The goal is to find, among 10 crystals that contain nitrogen, one with a density of 6.10 g/cm³ to within 0.10 g/cm³. We compute the density candidate by candidate, using SevenNet-0+D3(BJ) in SevenNet. Already known for each candidate is its mean atomic mass, shown below.

| candidate | mean atomic mass (u) |
|---|---|
| Si5GeN8 (R-3m) | 23 |
| InB5N6 (Amm2) | 21 |
| Si2GeN4 (Pm) | 26 |
| Lu2InN3 (Immm) | 84 |
| Al2InN3 (Immm) | 35 |
| GaAlN2 (Pmn2_1) | 31 |
| AlGaIn2N4 (I-4) | 48 |
| GaN (zinc blende) | 42 |
| AlB5AsN5 (Cm) | 19 |
| Ge2N2O (Cmc2_1) | 38 |

We can lean on earlier results here. For crystals that contain nitrogen, a higher mean atomic mass mostly comes with a higher density.

We start with InB5N6, whose density comes out as 3.17 g/cm³.

The result lies below the target. The next candidate therefore has a higher mean atomic mass, namely AlGaIn2N4 at 48 u, and gives 6.03 g/cm³.

So the search is over, since this crystal is the one being looked for.